PBE calculations in GPAW are run one candidate at a time to find which of 8 crystals of space group P6_3/mmc has a maximum zone-centre phonon frequency without LO shift of 130 cm⁻¹, within 10 cm⁻¹. For the candidates, earlier calculations provide the volume per atom listed here.

| candidate | volume per atom (Å³) |
|---|---|
| BaZrSe3 | 29.08 |
| KNbSe2 | 23.15 |
| NaLiSe2 | 23.30 |
| GaMo2 | 15.41 |
| NaLiTe2 | 29.72 |
| NaLiS2 | 19.89 |
| CaReH9 | 8.28 |
| K3Bi | 46.01 |

For crystals of space group P6_3/mmc, earlier results indicate that the maximum zone-centre phonon frequency without LO shift is mostly lower where the volume per atom is larger, which informs the choice of candidate.

For the first candidate, NaLiS2, the result is 471 cm⁻¹.

Since the result is too high, NaLiSe2 is chosen for its larger volume per atom (23.30 Å³). It gives 261 cm⁻¹.

Too high. Next comes NaLiTe2, whose volume per atom is larger at 29.72 Å³, and it gives 177 cm⁻¹.

K3Bi follows, as its volume per atom of 46.01 Å³ is larger and the last result was too high. The result is 123 cm⁻¹.

This is within the tolerance of the target, so this crystal is the one sought.